Locating a target mean nearest-neighbour distance among crystals of space group I4mm

A mean nearest-neighbour distance of 2.515 Å, within 0.030 Å, is sought among 10 crystals of space group I4mm, calculating the candidates one by one with MACE-MPA-0 in MACE 0.3.16. Already known for each candidate is the mean atomic mass, listed as follows.

| candidate | mean atomic mass (u) |
|---|---|
| BaHfCuO4 | 63.34 |
| BaSrCa2Sb2O | 80.66 |
| ScGaInSb3 | 99.13 |
| WGeO5 | 48.07 |
| BaNi2SbAs | 90.28 |
| CeIrSi3 | 83.32 |
| CoNiCu | 60.39 |
| BaHf2PbO6 | 79.75 |
| CaRu2AsP | 69.62 |
| MnFePt | 101.95 |

The choice is guided by earlier results for crystals of space group I4mm, in which the mean nearest-neighbour distance is mostly larger where the mean atomic mass is higher.

The first candidate is ScGaInSb3, with a mean nearest-neighbour distance of 2.875 Å. Since the result is too high, BaHf2PbO6 is taken next, with its lower mean atomic mass of 79.75 u. It gives 2.207 Å. A linear estimate from the last two results places the target near a mean atomic mass of 88.69 u. The closest remaining candidate is BaNi2SbAs (90.28 u), which gives 2.630 Å. A straight line through the two latest results suggests a mean atomic mass near 87.42 u. The remaining crystal closest to it is CeIrSi3 (83.32 u), with a result of 2.516 Å. This is the crystal in question, and no further candidates need be examined.